### Finding the thickness of a film with (11-20) faces that gives MgZnO2 (P3m1) the wanted electron affinity

At which thickness of a film with (11-20) faces does the electron affinity of MgZnO2 (P3m1) reach 3.254 eV, within 0.004 eV? I ran BLYP calculations in Quantum ESPRESSO to find out. Before these calculations, the structures had been relaxed with r2SCAN. The runs are limited to the following settings: 4.9, 6.5, 8.2 and 9.8 Å.

Starting point 4.9 Å, result 3.197 eV.

First run: an extreme setting, and the value is too low. There is nothing further out in that direction, so the search moves the other way. 8.2 Å gives 3.254 eV.

This one is inside the tolerance, and the search ends with two runs.